### Screening crystals that contain phosphorus by band gap

Which of 11 crystals that contain phosphorus had a band gap of 0.462 eV, within 0.070 eV? We calculated one candidate after another with revPBE+D3(BJ) in GPAW. The structures had been relaxed beforehand with PBE.

For guidance, the mean atomic mass was already available for every candidate, as listed.

```
candidate     structure  mean atomic mass (u)
Ga2In2SbAs2P         C2                 83.96
Al2In2AsP3         Amm2                 56.43
Ga3InAsP3          Amm2                 61.48
Al2Sb2AsP3         Amm2                 58.17
AlGa2P3            C222                 43.23
InP            wurtzite                 72.90
LuAgPF              R3m                 83.20
LuAuPF              R3m                105.48
Li2MgPbP2O8         P-3                 31.09
AlGa5P6              Cm                 46.79
Ga2In2Sb3P           C2                 95.67
```

Earlier results for crystals that contain phosphorus showed that those with a higher mean atomic mass mostly had a smaller band gap, and this guided the choice. The band gap of Ga2In2SbAs2P, the first candidate, was 0.000 eV. Too low: the next choice was LuAgPF, whose mean atomic mass was lower at 83.20 u. The result was 0.479 eV. It met the target of 0.462 eV, so no further crystals were examined.